We look for the biaxial strain in the (0001) plane that gives W2C (P-31m) a volume per atom of 12.155 Å³, to within 0.010 Å³, using rSCAN in VASP 6.6.1. We can run the calculations only at -2.25, -1.5, -0.75 and 0 %.

The run at 0 % gives 12.393 Å³. So far the value is too high, and stretching a crystal usually gives it more volume. This points to −0.75 % as the next setting. It gives 12.304 Å³. We fit a straight line to the last two runs, which hits the target near −2.01 %. The run at −2.25 %, closest to that, gives 12.154 Å³. The result falls within the tolerance, and the search ends.